The aim is to identify, among 12 crystals that contain tantalum, a crystal whose bulk modulus is 293.41 GPa within 8.00 GPa. Calculations with MACE-MPA-0 in MACE are performed on one candidate at a time. The volumes per atom of the candidates are known from previous calculations and are given below.

| candidate | structure | volume per atom (Å³) |
|---|---|---|
| TaMo5N6 | C2/m | 10.158 |
| TaNb3P3C | R3m | 14.937 |
| LiTa2AgS6 | Cmmm | 20.697 |
| Y6TaNbO14 | C2/m | 13.578 |
| Ta5NbN6 | P-62m | 11.167 |
| Ta2V2C3N | Fmm2 | 10.355 |
| TaFe3 | Fm-3m | 12.993 |
| Ti3TaO8 | P2/m | 11.138 |
| ZrTaSi2Ge2 | C2 | 16.190 |
| Ti2TaCo8W | P3m1 | 12.424 |
| Ta6CN5 | Amm2 | 11.347 |
| Ta8Pd | I4/mmm | 18.012 |

Among crystals that contain tantalum, previous calculations indicate that a larger volume per atom generally accompanies a lower bulk modulus. The search is directed accordingly.

1. The first candidate is Y6TaNbO14, and its bulk modulus comes out at 157.56 GPa.
2. The value lies below the target. The next candidate is therefore TaMo5N6, with a smaller volume per atom of 10.158 Å³, and its calculation yields 402.44 GPa.
3. A linear estimate based on the last two calculations gives a volume per atom of approximately 11.681 Å³. The search continues with Ta6CN5, whose volume per atom of 11.347 Å³ is the nearest available, and obtains 298.16 GPa.

Accordingly, this is the crystal sought, and no further candidates need to be examined.